## Which biaxial strain in the (11-20) plane puts the median optical transition energy of BaO (NiAs type) where I want it

Using G0W0+BSE in VASP 6.6.1, I vary the biaxial strain in the (11-20) plane until the median optical transition energy of BaO (NiAs type) is 7.136 eV to within 0.007 eV. I used structures relaxed beforehand with HSE06. For this, I am restricted to runs at -2.4, -1.6, -0.8 and 0 %.

Run 1 at 0 %: 7.027 eV. My starting point was already at the end of the range, and the result there was too low. That leaves only one direction to go, so the next run was −1.6 %, which gave 7.137 eV. That matches 7.136 eV within tolerance. Done.